This record covers a search among 14 crystals of space group Pnma that contain oxygen for a minimum direct gap of 0.8 eV within 0.1 eV. The minimum direct gap of each candidate was calculated individually, using PBEsol in Quantum ESPRESSO. From earlier calculations, the formation energy was available for every candidate:

```
candidate	formation energy (eV/atom)
BaGaBO4	-2.492
ZnSiO3	-2.159
Al2GeO5	-2.558
CdSnO3	-1.485
Al2SiO5	-3.010
MgGeO3	-2.135
SrZrO3	-3.404
MgSiO3	-2.763
PbZrO3	-2.555
GaInO3	-1.764
SrMgO2	-2.731
SrZnO2	-2.167
Al2SnO5	-2.440
LiZnPO4	-2.179
```

The candidates were ordered using a trend found in earlier results for crystals of space group Pnma that contain oxygen: those with a higher formation energy mostly had a smaller minimum direct gap.

MgGeO3 was calculated first. Its minimum direct gap came out at 3.1 eV. The value was above the target. CdSnO3 followed, with a higher formation energy of -1.485 eV/atom, and yielded 0.8 eV. This crystal matched the requirement, and the search ended after two runs.